Calculations with MACE-MPA-0 in MACE were used to locate the biaxial strain in the (001) plane at which the volume per atom of SiGe2CN4O2 (P1) came to 11.441 Å³, within 0.020 Å³. Only the settings -3, -2, -1 and 0 % were available for the calculations.

A first calculation was performed at -2 % and yielded 11.276 Å³.
It is known that stretching a crystal usually gives it more volume. As the current value was too low, 0 % was tried next and yielded 11.575 Å³.
A linear estimate from the last two runs placed the target near -0.9 %. The run at -1 %, the closest available setting, yielded 11.427 Å³.
With this value within the tolerance, the search ended.

The runs were performed in the sequence given in the following table.

```
strain (%)  volume per atom (Å³)
-2                        11.276
0                         11.575
-1                        11.427
```